# Biaxial strain in the (0001) plane and the mean nearest-neighbour distance of TiSnSe4 (P-3m1)

For TiSnSe4 (P-3m1), the biaxial strain in the (0001) plane is varied until the mean nearest-neighbour distance lies within 0.0006 Å of 2.6419 Å. The mean nearest-neighbour distance at each setting is calculated with PBE+D3(BJ) in VASP 6.6.1. Runs are available only at 0, +0.5, +1 and +1.5 %.

The first run, at 0 %, gives 2.6379 Å.

Because stretching a crystal usually moves its atoms apart, a value that is too low calls for a move toward +0.5 %. That run gives 2.6422 Å. The search is complete after two runs, since this value is within the tolerance.